We calculate the minimum direct gap of AlGaInP3 (P3m1) with revPBE in GPAW at several values of the biaxial strain in the (0001) plane until it equals 0.97 eV within 0.01 eV. The geometries come from an earlier relaxation with PBEsol. The available settings are 0, +1, +2 and +3 %, and no others.

At 0 %: 1.26 eV. Since the first run, at an end setting, already gave a value that is too high, only one side is left. Next: +2 %, giving 1.09 eV. A linear estimate puts the target at about +3.4 %, so +3 % is next and gives 0.97 eV. The target of 0.97 eV is met within the tolerance, and the search stops here.